## Tuning the maximum zone-centre phonon frequency without LO shift of Si3Ge (R3m) by biaxial strain in the (0001) plane

The maximum zone-centre phonon frequency without LO shift of Si3Ge (R3m) is to reach 500.13 cm⁻¹, within 2.00 cm⁻¹, by a suitable choice of biaxial strain in the (0001) plane. Calculations with PBEsol in GPAW find it. We may compute the crystal at -2, -1, 0, +1 and +2 % and at no other setting.

A first run at +2 % yields 474.04 cm⁻¹. An end setting was used first and its value is too low. Only one side is left to search, and 0 % comes next, with 490.83 cm⁻¹.

A linear estimate gives about -1.1 %. The nearest setting that can be run is -1 %. It gives 500.83 cm⁻¹. The run at -1 % gives 500.83 cm⁻¹, close enough to 500.13 cm⁻¹. That ends the search after three runs.